We seek the biaxial strain in the (10-10) plane at which ScInN2 (R-3m) has a strain normal to the plane of 0.541 %, to within 0.100 %. The answer comes from PBEsol calculations run in SIESTA 5.4.2. No settings other than -2, -1, +1 and +2 % can be run.

The search begins at +1 %, which yields -0.575 %. The value so far is too low. It is known that a crystal that is stretched in a plane usually gets thinner across it. The next run therefore uses -1 %, which gives 0.578 %.

This result is within the tolerance. No further run is needed. Interpolation between the calculated points gives about -0.94 % for a value of exactly 0.541 %.